## Matching a required band gap within a set of crystals of 5 elements

The task was to find which of 13 crystals of 5 elements has a band gap of 1.6 eV, within 0.1 eV. The band gap was calculated for one candidate at a time with r2SCAN in VASP 6.6.1.

The table below records the formation energy of each candidate, as obtained in earlier calculations.

\begin{tabular}{lrr}
\hline
candidate & structure & formation energy (eV/atom) \\
\hline
KBaTiNbO6 & F-43m & -3.1301 \\
NaSrHfNbO6 & F-43m & -3.2539 \\
ZrWSn2Se4S4 & P2 & -0.6981 \\
Sr4MgCdSi4O14 & P-4 & -3.1163 \\
ZrHfTi2NbN5 & Imm2 & -1.7974 \\
HfTiTaNbN4 & P2/m & -1.5474 \\
ScAlGaInAs4 & Pm & -0.5935 \\
KLaZrTiO6 & I-4 & -3.4314 \\
Al2In2SbAs2P & Cmmm & -0.0745 \\
Ni2PdPtSi3Ge & Pm & -0.4871 \\
ZnCuAgSiS4 & I-4 & -0.6233 \\
AlGaCdTe2S2 & C2 & -0.7351 \\
ZrHfTaNb2N5 & Imm2 & -1.4770 \\
\hline
\end{tabular}

Among crystals of 5 elements, earlier data showed formation energy and band gap mostly moving in opposite directions: a higher formation energy usually meant a smaller band gap. Candidates were picked accordingly.

ScAlGaInAs4 was calculated first. Its band gap came out at 1.0 eV. Since the value fell short of the target, AlGaCdTe2S2 was chosen for its lower formation energy of -0.7351 eV/atom. The result was 1.7 eV. This crystal fulfilled the target, 1.6 eV, and the search ended after two runs.